Control of the net spin moment per atom of Fe3Si (Fm-3m) by the pressure

Calculations with WC in FLEUR locate the pressure at which the net spin moment per atom of Fe3Si (Fm-3m) comes to 1.168 μB, accepting a deviation of 0.009 μB. The calculations start from structures relaxed with PBE. We compute this quantity only at 0, 5, 10 and 20 GPa.

A first calculation at 0 GPa gives 1.214 μB. The search starts at one end of the range, where the value turns out too high. The remaining settings all lie on one side, and the run with 5 GPa returns 1.171 μB. This result lies within the tolerance, and the search ends.